I looked for the pressure at which ZnTe (P6_422) has a lattice parameter a of 4.15 Å, within 0.01 Å. The runs used SevenNet-l3i5 in SevenNet. The calculations can only be done at 0, 2, 4, 6 and 8 GPa, so those are the values to pick from.

I started at 4 GPa. That gave 4.23 Å. The value is too high. From physics, pressure usually shortens the lattice parameters. So the next run uses 8 GPa. The result is 4.15 Å. This lies within the tolerance of the target. The search took two runs.